Our task is to find, among 10 crystals that contain thallium, a crystal whose maximum zone-centre phonon frequency without LO shift is 225.6 cm⁻¹, within 20.0 cm⁻¹. We use SevenNet-l3i5 in SevenNet and calculate one candidate after another. From earlier calculations we already know the volume per atom of each candidate. Here they are:

```
candidate           volume per atom (Å³)
TlNiSb2 (P-4m2)                   29.085
TlBiSeS (C2/m)                    29.161
TlCu3O2 (R-3m)                    16.476
AlTlCdTe4 (I-4)                   35.712
InTlTeSe (Ima2)                   32.686
GaTlCu2S4 (I-4)                   20.968
InTlTe2 (I4/mcm)                  34.774
Tl6Br5Cl (C2/m)                   32.775
LaTa2TlO7 (P4/mmm)                15.740
LiTlRu2 (I4/mmm)                  15.659
```

We can use a trend seen in earlier results for crystals that contain thallium. Those with a larger volume per atom mostly have a lower maximum zone-centre phonon frequency without LO shift, which tells us where to look. The first candidate is GaTlCu2S4, which gives 305.3 cm⁻¹. That is too high, so next we try a crystal with a larger volume per atom: TlBiSeS, whose volume per atom is 29.161 Å³. It gives 203.4 cm⁻¹. A straight line through the last two results puts the target at a volume per atom of about 27.376 Å³. Of the crystals left, TlNiSb2 comes nearest, with 29.085 Å³, and it gives 235.4 cm⁻¹. This crystal meets the target of 225.6 cm⁻¹, so no more candidates need to be checked. In total the search took three runs.